I searched for the pressure at which the mean nearest-neighbour distance of MgZnSeS (P3m1) comes to 2.3982 Å, with a tolerance of 0.0030 Å, running PBEsol in VASP. Runs are only possible at 0, 1.5, 3 and 6 GPa, so I'll stick to those.

My first run was at 0 GPa, which gives 2.4192 Å. So far the value is too high. We know that pressure usually brings the atoms closer together, so the next setting I tried was 3 GPa. It gave 2.3818 Å. Fitting a straight line to the last two points puts the target near 1.7 GPa, so I ran the closest available setting, 1.5 GPa, and got 2.3996 Å. This is close enough to 2.3982 Å, so no further runs were needed.

To sum up, here is each run in the sequence I carried them out:

| pressure (GPa) | mean nearest-neighbour distance (Å) |
|---|---|
| 0 | 2.4192 |
| 3 | 2.3818 |
| 1.5 | 2.3996 |